A Debye temperature of 223 K, within 1 K, was sought for Cd2TeS (P3m1) by varying the share of S replaced by Se. All runs were performed with Stillinger-Weber in LAMMPS. Calculations can be performed only at the following settings: 0, 33.3, 66.7 and 100 %.

The calculation at 33.3 %, the first of the series, gave 229 K. As the value was too high and the direction of change was not yet known, a second run was made at 0 %. It gave 235 K.

A linear estimate from the last two runs places the target near 67 %. The run was made at 66.7 %, the closest setting available, and gave 223 K. The value agrees with the target of 223 K within the tolerance, and the search was therefore stopped after three runs.

All runs are summarized below in chronological order.

\begin{tabular}{lr}
\hline
share replaced (\%) & elastic Debye temperature (K) \\
\hline
33.3 & 229 \\
0 & 235 \\
66.7 & 223 \\
\hline
\end{tabular}